# Searching point defects in crystals that contain germanium for a target defect formation energy

The aim is a defect formation energy of 2.72 eV, within 0.10 eV, among 12 point defects in crystals that contain germanium. Each candidate gets its own LDA calculation in CP2K 2026.2. Outward shifts of the neighbours for each candidate, from earlier calculations:

```json
[
  {"candidate": "ScGe2SbTe5", "crystal structure": "P3m1", "defect": "Sb-on-Ge antisite (site 2 of 2), cell of 36 atoms", "mean outward shift of neighbours (Å)": 0.09},
  {"candidate": "GeTe", "crystal structure": "Cm", "defect": "Te vacancy, −1.6% biaxial strain in the (10-10) plane, cell of 31 atoms", "mean outward shift of neighbours (Å)": -0.14},
  {"candidate": "GeSb2Te4", "crystal structure": "R3m", "defect": "Sb-on-Ge antisite, cell of 28 atoms", "mean outward shift of neighbours (Å)": 0.11},
  {"candidate": "GaGe3BiTe6", "crystal structure": "R3m", "defect": "Ge vacancy (site 2 of 3), cell of 32 atoms", "mean outward shift of neighbours (Å)": -0.04},
  {"candidate": "GeSn", "crystal structure": "P3m1", "defect": "Sn vacancy (site 1 of 3), cell of 23 atoms", "mean outward shift of neighbours (Å)": -0.22},
  {"candidate": "Si3Ge4Sn", "crystal structure": "P3m1", "defect": "Ge vacancy (next to 1 Ge and 3 Sn), cell of 31 atoms", "mean outward shift of neighbours (Å)": -0.36},
  {"candidate": "Ge9Sn", "crystal structure": "R3m", "defect": "Ge vacancy (site 8 of 9), cell of 29 atoms", "mean outward shift of neighbours (Å)": -0.33},
  {"candidate": "Ge", "crystal structure": "P6_3/mmc", "defect": "Ge vacancy, +1.2% biaxial strain in the (0001) plane, cell of 35 atoms", "mean outward shift of neighbours (Å)": -0.22},
  {"candidate": "GeBiSb3Te7", "crystal structure": "P3m1", "defect": "Sb-on-Te antisite (site 4 of 7), cell of 36 atoms", "mean outward shift of neighbours (Å)": -0.08},
  {"candidate": "Si5Ge5Pb2", "crystal structure": "P3m1", "defect": "Ge vacancy (site 3 of 5), cell of 35 atoms", "mean outward shift of neighbours (Å)": -0.45},
  {"candidate": "Ti4AlGeC2", "crystal structure": "P-6m2", "defect": "Al vacancy, −1.2% biaxial strain in the (0001) plane, cell of 31 atoms", "mean outward shift of neighbours (Å)": 0.00},
  {"candidate": "Ge4Sb2Te7", "crystal structure": "R-3m", "defect": "Te-on-Sb antisite, cell of 52 atoms", "mean outward shift of neighbours (Å)": 0.03}
]
```

Guiding the choice: in earlier results for point defects in crystals that contain germanium, those with a larger outward shift of the neighbours mostly had a lower defect formation energy.

For the Te vacancy in GeTe, the first candidate, the calculated defect formation energy is 2.26 eV.

With the value too low, the Sn vacancy in GeSn comes next for its smaller outward shift of the neighbours of −0.22 Å, and it gives 2.65 eV.

This is the crystal we were looking for, so the search stops here.